Our goal is a crystal with a transverse speed of sound of 4.12 km/s, allowing 0.08 km/s either way. There are 10 crystals that contain molybdenum to choose from, and each calculation, done with PET-OMat-S in UPET 0.3.1, covers one of them. From earlier calculations we already know the volume per atom of every candidate:

\begin{tabular}{lrr}
\hline
candidate & structure & volume per atom (Å³) \\
\hline
W2MoO9 & P4/mmm & 14.2 \\
Li2CuMo2O8 & P-1 & 11.2 \\
Hf2NbMo3N6 & P-62m & 10.8 \\
Mo3AsP2 & P-62c & 15.1 \\
Nb5Mo3 & R32 & 17.7 \\
Li2ZrMoO6 & R3 & 11.0 \\
WMo3O12 & P1 & 14.0 \\
Ir2WMoO8 & P-1 & 11.5 \\
ZrHfTi3MoN6 & Cm & 10.5 \\
NbCrMo2N4 & P2/m & 9.9 \\
\hline
\end{tabular}

This trend holds for crystals that contain molybdenum in earlier results: a larger volume per atom mostly comes with a lower transverse speed of sound. It helps us decide which candidate to try. We start with Li2CuMo2O8, which gives 3.02 km/s. This is too low, so a crystal with a smaller volume per atom is chosen next: NbCrMo2N4, with a volume per atom of 9.9 Å³. It gives 4.82 km/s. Using a linear estimate through the last two points, we aim for a volume per atom of about 10.4 Å³. That leads us to ZrHfTi3MoN6, with 10.5 Å³, and the result is 4.12 km/s. This crystal meets the target, and we have found it after three runs.